For PtTe2 (CdI2 type), the aim is a Fermi velocity of 5.24 ×10⁵ m/s, within 0.01 ×10⁵ m/s. The question is what strain along [0001] under uniaxial stress gets there, and LDA+SOC calculations in GPAW answer it. Before these calculations, the crystal structures had been relaxed with r2SCAN+D3(BJ). The search is confined to 0, +1, +2 and +3 %, as these are the only settings at which runs can be made.

Starting at +1 %, the calculation gives 5.31 ×10⁵ m/s. The value is above the target. With a single point the direction is unclear, so the next run is at +3 %, giving 5.17 ×10⁵ m/s. The last two points, joined by a straight line, suggest about +2.0 %. Taking the nearest setting, +2 %, the result is 5.24 ×10⁵ m/s. That meets the target within the tolerance, so no further runs are needed.